Question: at which share of Ti replaced by Nb does the distance to the site's neighbours of TiSi2 (Fddd) reach 2.6860 Å, within 0.0006 Å? Answered with PET-OMAD-S calculations in UPET. Calculations can be done at 0, 8.33, 12.5 and 25 % only.

The first run, at 25 %, gives 2.6880 Å.

First run at an extreme setting: the value is too high. All remaining settings lie on one side of it. Next is 12.5 %, with a result of 2.6859 Å. That is near enough to 2.6860 Å, so the search ends after two runs.